Problem: find one of 10 crystals with the antifluorite structure with a mean nearest-neighbour distance of 2.818 Å, allowing 0.030 Å. Calculations use PBE in Quantum ESPRESSO 7.5, one candidate at a time.

Known values of the mean atomic mass for the candidates are as follows.

| candidate | mean atomic mass (u) |
|---|---|
| In2Cu | 97.73 |
| Ga2Cu | 67.66 |
| Ca2Ge | 50.93 |
| Na2O | 20.66 |
| Na2Se | 41.65 |
| Sr2Si | 67.78 |
| Ba2Si | 100.92 |
| Al2Cu | 39.17 |
| Mg2Pb | 85.27 |
| Al2Mo | 49.97 |

Among crystals with the antifluorite structure, a higher mean atomic mass mostly goes with a larger mean nearest-neighbour distance, according to earlier results. The search uses this rule.

1. Start with Ga2Cu. The result is 2.532 Å.
2. This is too low, so a crystal with a higher mean atomic mass is tried next: In2Cu, whose mean atomic mass is 97.73 u. It gives 2.765 Å.
3. The result is below target, so a higher mean atomic mass is called for. Ba2Si has 100.92 u and comes out at 3.457 Å.

The search for a crystal with 2.818 Å ends without a match. The rule and the results so far place the required mean atomic mass between 97.73 u and 100.92 u. No untried candidate has mean atomic mass in this range. The closest of the computed values was that of In2Cu, namely 2.765 Å.